Picking a crystal by mean nearest-neighbour distance among crystals that contain magnesium

Here's a search through 12 crystals that contain magnesium for a mean nearest-neighbour distance of 2.891 Å (tolerance 0.040 Å). Each mean nearest-neighbour distance is an HSE06 calculation in the unnamed code, done one candidate at a time.

Known mean atomic mass for all candidates:

```
candidate	mean atomic mass (u)
MgTe (NiAs type)	76.0
MgCN2 (R-3m)	16.1
MgZnS2 (P3m1)	38.5
BaMgAl3 (I-4m2)	48.5
MgMnF6 (Fm-3m)	24.2
MgHgS2 (P3m1)	72.3
MgScAu2 (Heusler)	115.8
Mg2ZnCd2S5 (Imm2)	49.9
MgHfF6 (R-3)	39.6
MgTiO3 (R3c)	24.0
Mg2GeSnO6 (R3)	33.6
MgHgTe2 (I-42d)	120.0
```

For crystals that contain magnesium, earlier results suggest that those with a higher mean atomic mass mostly have a larger mean nearest-neighbour distance too. That helps narrow down which candidate to try.

First up: MgMnF6, with a mean nearest-neighbour distance of 1.819 Å. The value falls short, so the search moves to a higher mean atomic mass. MgScAu2, with 115.8 u, comes out at 2.887 Å. It's within the tolerance, so this is the one. Total: two runs.